At what pressure does the lattice parameter c of GaCuO2 (I4mm) come to 6.038 Å, to within 0.070 Å? I looked for it with PBE+D3(BJ), run in the unnamed plane-wave code. The settings available to me are 0, 4, 8, 12 and 16 GPa, and nothing in between.

At 0 GPa, the first result is 7.003 Å.

The current value is too high. The relevant fact here is that pressure usually shortens the lattice parameters. Following it, the next setting is 8 GPa. That run gives 6.087 Å.

That result meets the target within the tolerance. No further runs are needed.